### A screen of crystals that contain zinc for a chosen band gap

Which of 12 crystals that contain zinc has a band gap of 3.7 eV, within 0.1 eV? To answer this, we run PBE calculations in GPAW 26.7.0, one candidate at a time. The calculations use crystal structures that we relax beforehand with PBEsol. Before the search, we collect the known mean atomic mass of every candidate in a table.

| candidate | mean atomic mass (u) |
|---|---|
| Zn2HgTe2Se (P3m1) | 110.92 |
| Zn4CdS5 (P3m1) | 53.42 |
| SrHfZn6Ge3 (P-6) | 79.66 |
| ZnF2 (Pbcn) | 34.46 |
| HfZnGeSnO6 (R3) | 53.12 |
| Zn6Be2TeSeS6 (Pm) | 50.58 |
| ZnCd3HgSe5 (Cm) | 99.81 |
| SrZn2P2 (P-3m1) | 56.07 |
| Zn6Cd2TeSeS6 (Pm) | 63.50 |
| ZnAu (CsCl type) | 131.18 |
| ZnPbS2 (P-6m2) | 84.17 |
| TiZn2Pd (P4/mmm) | 71.26 |

Earlier results for crystals that contain zinc show that those with a higher mean atomic mass mostly have a smaller band gap. I use this to guide the choice. Our first calculation treats TiZn2Pd and gives a band gap of 0.0 eV. With the result below the target, we turn to a lower mean atomic mass. The candidate ZnF2 has a mean atomic mass of 34.46 u and gives 3.7 eV. The result falls within the tolerance, so this is the crystal the search is after.